A Young's modulus of 81 GPa, within 10 GPa, is the target for a search among 10 crystals that contain chromium. The calculations use PET-OMat-S in UPET 0.3.1, one candidate after another.

The table gives the mean nearest-neighbour distance of the candidates, known from earlier calculations.

```
candidate  structure  mean nearest-neighbour distance (Å)
TiCrSb         P-62m                                 2.68
TiCrH           Amm2                                 1.84
CrNiSb         P-62m                                 2.60
TaCr2CN2        P3m1                                 2.08
NbCr3C4         C2/m                                 2.00
CrCo3Si4          R3                                 2.30
Hf2CrCN2        P3m1                                 2.17
Sr2ZrCrO6     P4/mmm                                 2.12
TiCrB          P-62m                                 2.29
CrNiPdPt        Cmmm                                 2.58
```

The search is guided by a trend seen in earlier results for crystals that contain chromium: where the mean nearest-neighbour distance is larger, the Young's modulus is mostly lower.

First comes NbCr3C4. Its Young's modulus is 303 GPa.

Since the value lies above the target, CrNiPdPt is chosen next for its larger mean nearest-neighbour distance of 2.58 Å. It yields 220 GPa.

The result is too high. A crystal with a larger mean nearest-neighbour distance follows, TiCrSb at 2.68 Å, and gives 83 GPa.

The result lies within the tolerance, so this crystal is the one sought. The search took three runs.